# Minimum direct gap of WMoO6 (Amm2) as a function of shear strain between [010] and [001]

Goal: find the shear strain between [010] and [001] at which the minimum direct gap of WMoO6 (Amm2) reaches 1.004 eV, within 0.006 eV. Calculations with vdW-DF-C09 in SIESTA are used to answer this. Available settings for the runs: 0, +1.12, +2.25 and +3.38 %, and no others.

A first run is made at 0 % and gives 1.132 eV. With the starting run at the edge of the range and its value too high, all remaining candidates lie on one side. Result for +1.12 %: 1.091 eV. From the last two runs, a linear estimate gives roughly +3.5 %. The closest setting that can be run is +3.38 %, and it yields 1.008 eV. +3.38 % gives 1.008 eV, which meets the target of 1.004 eV. That ends the search, after three runs.